You vary the thickness of a film with (010) faces for Cu2SiSeS2 (Imm2) until its mean nearest-neighbour distance comes to 2.1721 Å within 0.0009 Å. The calculations run in VASP 6.6.1 with PBEsol. Only the settings 5.5, 11, 16.5 and 22 Å are available for runs.

A first calculation at 11 Å gives 2.1762 Å. Too high, and with only one point you cannot tell the direction. The next run, at 22 Å, gives 2.1903 Å. That step made things worse, so you turn back and try 5.5 Å, which yields 2.1716 Å. The value is within the tolerance, and the search ends after three runs.

The following table gathers the runs described above, in the order in which they ran.

<table>
<tr><th>thickness (Å)</th><th>mean nearest-neighbour distance (Å)</th></tr>
<tr><td>11</td><td>2.1762</td></tr>
<tr><td>22</td><td>2.1903</td></tr>
<tr><td>5.5</td><td>2.1716</td></tr>
</table>